We are looking for a band gap of 4.33 eV, within 0.20 eV, among 15 crystals that contain gallium. The band gap is calculated for one crystal at a time, with HSE06@PBE in GPAW. The structures used here were relaxed beforehand with r2SCAN. For every candidate the mean atomic mass is already known. Here it is:

| candidate | structure | mean atomic mass (u) |
|---|---|---|
| GaSb4As5 | Cm | 93.14 |
| Ga3AsP2O12 | C2 | 29.89 |
| AlGaCdS4 | I-4 | 48.19 |
| AlGaIn4N6 | Cm | 53.34 |
| Al2GaAs3 | Imm2 | 58.08 |
| GaAlAs2 | P-4m2 | 61.64 |
| Al2Ga3Sb5 | C2 | 87.19 |
| Ga2CdSe4 | I-4 | 81.11 |
| GaP | zinc blende | 50.35 |
| LaGaO3 | R-3c | 51.33 |
| Ga3SbN4 | Cm | 48.37 |
| Y2GaInS6 | P-6m2 | 55.47 |
| Al2Ga4SbAs3P2 | Cm | 61.78 |
| Al3GaInSb5 | Cm | 87.43 |
| YAlGaInO6 | R3 | 39.64 |

For crystals that contain gallium, earlier results show the mean atomic mass and the band gap mostly moving in opposite directions, so a higher mean atomic mass suggests a smaller band gap. That guides our choice. Our first calculation is for GaSb4As5, and it gives a band gap of 1.14 eV. Since the result is too low, Y2GaInS6 comes next. Its mean atomic mass of 55.47 u is lower. The calculation gives 1.23 eV. This is too low, so a crystal with a lower mean atomic mass is chosen next: Ga3AsP2O12, with a mean atomic mass of 29.89 u. It gives 5.92 eV. A linear estimate from the last two results suggests a mean atomic mass of roughly 38.56 u. We take YAlGaInO6, whose mean atomic mass of 39.64 u is nearest, and get 4.45 eV. That matches the target of 4.33 eV, so the search ends with this crystal.